## Finding the biaxial strain in the (001) plane that gives Zn2SeS (P-4m2) a chosen minimum direct gap

This part searches for a value of the biaxial strain in the (001) plane that brings the minimum direct gap of Zn2SeS (P-4m2) to 1.31 eV. Results within 0.01 eV count as a match. The method is PBE, and the program is VASP 6.6.1. Results can be computed for 0, +1, +2 and +3 %, but not for any other setting.

The search begins at 0 %. Here the result is 1.47 eV. A value above the target at the end of the range leaves only one direction open. The run with +2 % comes next and gives 1.38 eV.

The last two runs define a straight line. This line reaches the target at roughly +3.6 %. The run at the nearest setting, +3 %, gives 1.31 eV. The target of 1.31 eV is met within the tolerance. The search took three runs.